### Searching crystals of space group Pmmm that contain oxygen for a target band gap

The aim is to find, among 9 crystals of space group Pmmm that contain oxygen, one whose band gap comes to 3.43 eV, within 0.10 eV. I ran WC in FLEUR for one candidate at a time. The geometries were relaxed with PBEsol in a separate step before I ran these calculations.

I already had the mean atomic mass of each candidate. The list follows.

```json
[
  {"candidate": "TiGeO4", "mean atomic mass (u)": 30.7},
  {"candidate": "SrCaCo2O5", "mean atomic mass (u)": 36.2},
  {"candidate": "BaCaZrHfO6", "mean atomic mass (u)": 54.3},
  {"candidate": "BaSrHfTiO6", "mean atomic mass (u)": 54.7},
  {"candidate": "BaZrHfPbO6", "mean atomic mass (u)": 71.0},
  {"candidate": "ZrNb3O8", "mean atomic mass (u)": 41.5},
  {"candidate": "ZrHf3O8", "mean atomic mass (u)": 62.9},
  {"candidate": "SrCaMn2O5", "mean atomic mass (u)": 35.3},
  {"candidate": "Ti2GeSnO8", "mean atomic mass (u)": 34.6}
]
```

In my earlier results for crystals of space group Pmmm that contain oxygen, those with a higher mean atomic mass mostly also have a larger band gap. I used this to guide the choice, but only within crystals of space group Pmmm that contain oxygen.

1. First I calculated SrCaCo2O5 and got 0.00 eV.
2. Since the result was too low, the next candidate needed a higher mean atomic mass. I chose BaZrHfPbO6, with 71.0 u, and got 3.41 eV.

With this result within the tolerance, the search is over after two runs, and this is the crystal I was after.